# Searching crystals that contain carbon for a wanted formation energy

We're looking through 11 crystals that contain carbon for a formation energy of 0.5512 eV/atom, with a tolerance of 0.0600 eV/atom. The formation energy of each candidate is calculated with PET-MAD-S 1.6 in UPET 0.3.1 as we go. Earlier calculations have the mean nearest-neighbour distance for all the candidates, listed below.

| candidate | structure | mean nearest-neighbour distance (Å) |
|---|---|---|
| Hf3Al2WC2 | P3m1 | 2.37 |
| NbSiGe2Sn2C2 | P3m1 | 2.16 |
| Ti4AlSnC2 | P-6m2 | 2.32 |
| NbAlC | P4/nmm | 2.03 |
| Si2Sn3C3 | Pm | 1.92 |
| Ta2WCN2 | P-6m2 | 2.19 |
| TaSi3Ge3C | Cm | 2.12 |
| HfTiCN | Cm | 2.18 |
| CdHgC2N4 | P-3m1 | 1.52 |
| K2Sn2CS | P3m1 | 2.67 |
| Si2Sn3C3 | P3m1 | 2.17 |

We can lean on earlier results here. For crystals that contain carbon, a larger mean nearest-neighbour distance mostly comes with a lower formation energy.

Starting with TaSi3Ge3C, we get a formation energy of 0.3553 eV/atom.

This undershoots. The search turns to Si2Sn3C3 (Pm), whose mean nearest-neighbour distance is smaller at 1.92 Å. The result is 0.5905 eV/atom.

So this is the crystal we were looking for.